The task is to find the share of S replaced by Se at which MgS (rock salt) has a band gap of 1.740 eV, within 0.050 eV. The calculations are carried out with PBE in FLEUR MaX-R8.1. The runs are restricted to 0, 50, 75 and 100 %, and no other settings can be used.

The first run, at 75 %, gives 1.897 eV. This is too high. With only one run it is not clear which way to go, so a second run is made at 100 %. It gives 1.770 eV. This is within the tolerance, so the search stops here.